**Volume per atom of AlNi (CsCl type) as a function of pressure**

This record follows a search for the pressure that brings the volume per atom of AlNi (CsCl type) to 11.990 Å³, within 0.020 Å³. All runs used PBE in VASP 6.6.1. Calculations are available only at the following settings: 0, 1.5, 3 and 6 GPa.

Starting at 6 GPa, we obtain 11.692 Å³. The value so far is too low. Since pressure lowers the volume per atom, the next run moves to 3 GPa, which gives 11.891 Å³.

From a linear estimate based on the last two runs, the target should lie at about 1.5 GPa. Running at 1.5 GPa, the closest available setting, gives 11.998 Å³. With this result the target of 11.990 Å³ is met, and the search ends.